We search 8 crystals of space group P2_1/c for a band gap of 2.07 eV, within 0.10 eV. One candidate is calculated at a time, with PBE in SIESTA 5.4.2. Before these calculations, all structures had been relaxed with r2SCAN. The table lists the mean atomic mass of each candidate. These values are already known.

| candidate | mean atomic mass (u) |
|---|---|
| HfTiSi2 | 71 |
| TaNbO4 | 56 |
| YNbO4 | 41 |
| ZrO2 | 41 |
| RbBSe3 | 67 |
| NaHSO4 | 17 |
| BaSnS2 | 80 |
| NaHSeO4 | 24 |

Among crystals of space group P2_1/c, a higher mean atomic mass mostly goes with a smaller band gap. Earlier results show this, and the search uses it.

First candidate: TaNbO4. Result: 0.00 eV. Below the target, so we move to a lower mean atomic mass. YNbO4 has 41 u and gives 2.09 eV. This is the one that was looked for. The search stops after two runs.